Out of 8 crystals of space group P-6m2, we want the one with a transverse speed of sound of 5.554 km/s within 0.050 km/s. The transverse speed of sound comes from PET-OMAD-S calculations in UPET, done candidate by candidate.

The candidates and their known mean atomic mass are listed in the table below.

| candidate | mean atomic mass (u) |
|---|---|
| Mo2AsN | 70.21 |
| Mo2BAs | 69.41 |
| TaNb5As6 | 91.25 |
| BaPdAs | 106.22 |
| TiRuWC | 86.20 |
| NiIr3 | 158.84 |
| Zr3WN4 | 64.19 |
| Ti3MoN4 | 36.95 |

To pick candidates we lean on earlier results for crystals of space group P-6m2: those with a higher mean atomic mass mostly have a lower transverse speed of sound.

1. We start with Mo2AsN, which gives 3.635 km/s.
2. That is too low, so next we take a crystal with a lower mean atomic mass: Ti3MoN4, whose mean atomic mass is 36.95 u. It gives 5.569 km/s.

That is close enough to 5.554 km/s, and this crystal is the one we were after.